Here we search for the biaxial strain in the (001) plane at which the mean nearest-neighbour distance of WMoO6 (P4mm) equals 1.834 Å to within 0.001 Å, using r2SCAN in VASP 6.6.1. Calculations are only available at the following settings: 0, +0.75, +1.5 and +2.25 %.

The starting point is 0 %, with a result of 1.811 Å. With the value too low at this point, the physics helps: stretching a crystal usually moves its atoms apart. Following that, the next setting is +1.5 %, which gave 1.826 Å.

A straight line through the last two runs reaches the target at about +2.30 %. The nearest available setting is +2.25 %, which gives 1.834 Å. That falls within the tolerance, which finishes the search after three runs.